Os (hcp): adjusting pressure to reach a set mean nearest-neighbour distance

Runs with PBEsol in SIESTA 5.4.2 search for the pressure that brings the mean nearest-neighbour distance of Os (hcp) to 2.6603 Å, within 0.0006 Å. Runs are possible only at 0, 2, 4 and 6 GPa.

Starting at 0 GPa yields 2.6718 Å.

The value so far is too high. Since pressure usually brings the atoms closer together, the next setting is 4 GPa. It gives 2.6642 Å.

The last two results, joined by a straight line, point to about 6.1 GPa. At 6 GPa, the closest setting, the value is 2.6604 Å.

This lies within the tolerance. Done in three runs.

Listed here in chronological order are all the runs just described.

| pressure (GPa) | mean nearest-neighbour distance (Å) |
|---|---|
| 0 | 2.6718 |
| 4 | 2.6642 |
| 6 | 2.6604 |